**Search for a target effective hole mass among crystals that contain aluminium**

The aim is to find which of 12 crystals that contain aluminium has an effective hole mass of 0.23 mₑ, within 0.02 mₑ. The effective hole mass is calculated for one candidate at a time with LDA in FLEUR. Structural relaxation had been carried out beforehand with PBEsol. Values of the minimum direct gap from earlier calculations are available for the candidates and are summarised below.

```
candidate   structure  minimum direct gap (eV)
Al3BAs2P2        P3m1                     0.59
Al2SbAs           R3m                     0.33
AlInAs2         P-4m2                     0.50
Al2AsP            R3m                     2.09
Al3GaAs2P2       P3m1                     1.22
AlIn4N5        I4/mmm                     1.04
LaAlInN3         P3m1                     0.63
YAlInN3          P3m1                     1.87
ScAlInN3         P3m1                     2.14
MgZrAl2O6      P4/mmm                     2.65
ZnAl2S4        spinel                     2.32
Al6Sb3As2P       P3m1                     0.38
```

Among crystals that contain aluminium, a larger minimum direct gap has mostly gone together with a larger effective hole mass in earlier results, and the choice was made accordingly.

The search begins with LaAlInN3, which gives 0.65 mₑ.

The value is above the target, and Al2SbAs, with a smaller minimum direct gap of 0.33 eV, is tried next. It gives 0.18 mₑ.

A straight line through the last two results puts the target at a minimum direct gap of about 0.36 eV. Of the candidates left, Al6Sb3As2P comes nearest, with 0.38 eV, and it gives 0.24 mₑ.

This crystal is therefore the one that was looked for.